We determine at what biaxial strain in the (001) plane the density of CdCu2SnTe2S2 (Fmm2) comes to 5.57 g/cm³ within a tolerance of 0.01 g/cm³. The calculations are carried out with PBEsol in the unnamed code. Within the present set of calculations, the setting can take only the values 0, +1, +2 and +3 %, and values in between are not accessible.

At 0 %, the starting point of the search, the result is 5.67 g/cm³. As the current result is too high and stretching a crystal usually lowers its density, the search continues on the side this indicates, with +1 %. That run gives 5.63 g/cm³. The last step went in the right direction but not far enough, so we continue further to +2 %, which gives 5.60 g/cm³. Drawing a straight line through the two most recent results, we estimate that the target is reached near +3.0 %. We therefore run at +3 %, the closest available setting, and obtain 5.57 g/cm³. This lies within the tolerance around the target of 5.57 g/cm³, so the search ends here after four runs.